## Finding the pressure that gives Na3Sb (P6_3/mmc) a chosen band gap

The band gap of Na3Sb (P6_3/mmc) is to be brought to 0.537 eV, within 0.010 eV, by a suitable choice of pressure. The calculations use PBE in FLEUR MaX-R8.1. Before these calculations, the structures were relaxed with r2SCAN. For this question the available settings are 0, 0.5, 1 and 1.5 GPa. No other values can be computed.

A first run is made at 1 GPa. It gives 0.572 eV. This is too high. With only one run, the direction is not yet known, so a second run is made at 1.5 GPa. It gives 0.619 eV. Drawing a straight line through the two latest points puts the target at roughly 0.63 GPa. At 0.5 GPa, the nearest available setting, the result is 0.511 eV. Since the results for 0.5 GPa and 1 GPa bracket 0.537 eV but neither is within the tolerance, no available setting meets the target. The closest result, 0.511 eV, comes from 0.5 GPa. A linear estimate between the two puts the target at approximately 0.71 GPa.